Let's search 14 crystals that contain indium for one whose formation energy comes to -0.3554 eV/atom, within 0.0700 eV/atom, calculating one candidate at a time with r2SCAN in VASP 6.6.1. So we start from what earlier calculations give for the mean nearest-neighbour distance of each candidate:

```
candidate	structure	mean nearest-neighbour distance (Å)
Sc3InN4	I4/mmm	2.248
InBi	NiAs type	3.143
InAuS2	I-42d	2.498
InP	R-3m	2.391
In2Si	antifluorite	2.906
In4Au4SnSb3	Amm2	2.863
AlInAg2Se4	P2_1	2.459
AlGa2InSb3As	Cm	2.590
InPd3	I4/mmm	2.799
Al2GaIn5Sb5P3	Pm	2.575
In6SbAs5	P3m1	2.657
AlGaIn2N4	Pm	1.964
In2CuO4	spinel	2.071
ZnGaIn3CdO8	R3m	2.066
```

Here is what guides the choice: among crystals that contain indium, a larger mean nearest-neighbour distance mostly goes with a higher formation energy, going by earlier results. The first candidate is In2Si, and it gives 0.2488 eV/atom. The value is too high. A crystal with a smaller mean nearest-neighbour distance is taken next, AlGa2InSb3As (2.590 Å), and gives -0.2590 eV/atom. A linear estimate from the last two results suggests a mean nearest-neighbour distance of roughly 2.530 Å. The nearest remaining candidate is InAuS2, with 2.498 Å, and it gives -0.3960 eV/atom. Here we have it: this crystal is the one we wanted.